**How the biaxial strain in the (001) plane sets the mean nearest-neighbour distance of CuBS2 (I-42d)**

At which biaxial strain in the (001) plane does the mean nearest-neighbour distance of CuBS2 (I-42d) reach 2.007 Å, within 0.001 Å? We answer this with PBEsol calculations in VASP 6.6.1. The calculations are limited to a fixed set of settings, namely -2.4, -1.2, 0, +1.2 and +2.4 %.

A first calculation at 0 % yields 2.014 Å. It is well established that stretching a crystal usually moves its atoms apart. With the current value too high, the sensible next choice is -1.2 %, and it yields 2.007 Å. Since this lies within the tolerance, no further runs are needed.